**The pressure needed for a set density of KHf2InO6 (P4/mmm)**

Runs with PBEsol in Quantum ESPRESSO 7.5 are to find the pressure at which the density of KHf2InO6 (P4/mmm) is 7.56 g/cm³, within 0.02 g/cm³. Only 0, 2.5, 5 and 7.5 GPa are available as settings.

Run 1, at 0 GPa, gives 7.49 g/cm³.

The value is too low. Since pressure raises the density, the next setting is 2.5 GPa, which gives 7.61 g/cm³.

No match. The target of 7.56 g/cm³ sits between the results for the adjacent settings 0 GPa and 2.5 GPa, both outside tolerance. 2.5 GPa is closest with 7.61 g/cm³. A straight line between the two results meets the target at roughly 1.5 GPa.